In this example we have 12 crystals that contain gallium and want to find one whose minimum direct gap is 0.55 eV, within 0.10 eV. The minimum direct gap is calculated for one candidate at a time, using PBE in the unnamed plane-wave code.

We can draw on earlier calculations here, since they give the volume per atom of every candidate. The table that follows summarizes them.

```
candidate,structure,volume per atom (Å³)
YGa9In2N12,P1,12.9
AlGa2As3,Imm2,23.6
GaCd2CuS4,I-42m,22.4
Ga2InP3,P3m1,22.7
LuAl2GaO6,R3,10.2
LaGaB2O6,R3,12.0
AlGa4As5,I-4m2,23.7
YGa2InN4,Cm,12.3
AlGa2N3,P6_3mc,11.4
Al3GaIn2As6,P3m1,25.5
Zn6Al3GaO12,Cm,11.0
LaGa2BiO6,P-3m1,14.2
```

Earlier work on crystals that contain gallium shows a trend that helps here, since a larger volume per atom tends to come with a smaller minimum direct gap. Following this trend, we can pick the next candidate more sensibly.

The first candidate is LaGa2BiO6, and the calculation gives a minimum direct gap of 2.59 eV.

To bring the value down toward the target, we pick a crystal with a larger volume per atom, namely AlGa4As5 with 23.7 Å³. It yields 0.45 eV.

That is close enough to 0.55 eV, which makes this crystal the one we wanted. We needed two runs to find it.